The question here is which strain along [110] under uniaxial stress brings the volume per atom of BaSe (rock salt) to 36.46 Å³, with a tolerance of 0.01 Å³. The runs were done with PET-MAD-S 1.6 in UPET 0.3.1. Only the settings -1.5, -1, -0.5 and 0 % are available for runs.

The search begins with a run at 0 %, which gives 36.54 Å³. So far the result is too high, and stretching a crystal usually gives it more volume. That points to -1 % as the next setting. It gives 36.38 Å³.

From the last two runs, a linear estimate places the target at about -0.50 %. At -0.5 %, the nearest available setting, we obtain 36.47 Å³. The result lies within the tolerance, and the search is done after three runs.